Which biaxial strain in the (110) plane gives Ba2SnO4 (I4/mmm) a minimum direct gap of 3.70 eV? The tolerance is 0.03 eV. Runs with LAK in VASP settle this. Relaxation of the structures was done separately, with PBEsol. Runs are available only at the following settings: -3, -1.5, 0, +1.5 and +3 %.

Run one is at +1.5 %. It gives 3.93 eV. The target is lower. With one run only, the way to go is unclear. The next run is at -1.5 %. It gives 4.35 eV.

The last two runs define a straight line. It meets the target at about +3.1 %. At +3 %, the nearest setting, the value is 3.68 eV. The tolerance is met. The search is complete after three runs.